A search among crystals with the rock-salt structure that contain selenium for a chosen elastic constant C44

This section describes a search among 9 crystals with the rock-salt structure that contain selenium for an elastic constant C44 of 7 GPa, allowing 1 GPa. Candidates are calculated one at a time with MACE-MPA-0 in MACE. Earlier calculations provide the formation energy of every candidate. These values are collected in the following table.

```
candidate  formation energy (eV/atom)
LaSe                           -2.012
InSe                           -0.448
EuSe                           -2.068
AlSe                           -0.434
AsSe                            0.110
PbSe                           -0.576
SnSe                           -0.437
MgSe                           -1.246
GeSe                           -0.220
```

Among crystals with the rock-salt structure that contain selenium, a higher formation energy mostly goes with a lower elastic constant C44, as earlier results show. This tells us which candidates to try first.

Our first calculation is for LaSe, and the result is 18 GPa. The result lies above the target, and we therefore turn to a crystal with a higher formation energy: MgSe, whose formation energy is -1.246 eV/atom. It gives 44 GPa. Contrary to the rule of thumb, MgSe takes us further from the target. The formation energy evidently does not decide the matter alone, and we continue. We are above the target, so a crystal with a higher formation energy comes next. For AsSe, with 0.110 eV/atom, the value is 7 GPa. This value lies within the tolerance of the target, so this crystal is the one we were looking for.